Our task is to find, among 15 crystals of three elements, a crystal whose band gap is 4.469 eV, within 0.200 eV. We use r2SCAN in VASP 6.6.1 and calculate one candidate after another. A different method, PBE, was used earlier to relax the crystal structures. For every candidate, the mean atomic mass is known in advance:

| candidate | structure | mean atomic mass (u) |
|---|---|---|
| NbReSi4 | C2/m | 65.2 |
| Ta4NbC5 | I4/mmm | 87.7 |
| SiGeO4 | P6_3 | 27.5 |
| MgSiO3 | R3c | 20.1 |
| BAsO4 | I-4 | 25.0 |
| LaY5O9 | Cm | 48.5 |
| TiNbRu2 | Pmma | 85.7 |
| Cd4SeS3 | Amm2 | 78.1 |
| TaPdGe | P-62m | 120.0 |
| InAgSe2 | I-42d | 95.2 |
| LiFeO2 | P6_3mc | 23.7 |
| Zn2HgO3 | P3m1 | 63.2 |
| BaNi2As2 | I4/mmm | 80.9 |
| MnCdTe2 | P312 | 105.6 |
| InAuO2 | P6_3/mmc | 85.9 |

For crystals of three elements, a higher mean atomic mass mostly goes with a smaller band gap, as earlier results show. That helps us decide which candidate to try. The first candidate is MnCdTe2, which gives 0.000 eV. The value is below the target. We move to a lower mean atomic mass and pick LaY5O9, with 48.5 u, which gives 4.375 eV. That is the crystal we wanted. The search ends here.